# Screening crystals of space group I4/mmm by elastic constant C33

Among 11 crystals of space group I4/mmm, we want one with an elastic constant C33 of 643.1 GPa, give or take 20.0 GPa. The calculations use MACE-MPA-0 in MACE and treat one candidate per run. We start from the volume per atom of the candidates, taken from earlier calculations and collected in the table below.

```
candidate,volume per atom (Å³)
TaW3Si8,13.67
TaMn4Al8,14.04
Zr2WC3,12.08
VSi2,12.68
CsMn2B2,19.17
Mg4MnO5,10.11
FeNi2Pd,12.42
TiNb4N5,10.70
BaMnBiP,27.07
Fe2Pd,13.44
TaNi2Si2,12.74
```

For crystals of space group I4/mmm, earlier results suggest that the elastic constant C33 is mostly lower when the volume per atom is larger. The choice of candidates follows this trend. For the first candidate, BaMnBiP, the calculation gives 70.9 GPa. The result is below the target. We move to a crystal with a smaller volume per atom, TaW3Si8 at 13.67 Å³, and obtain 650.2 GPa. This crystal therefore meets the target of 643.1 GPa, and the search is complete after two runs.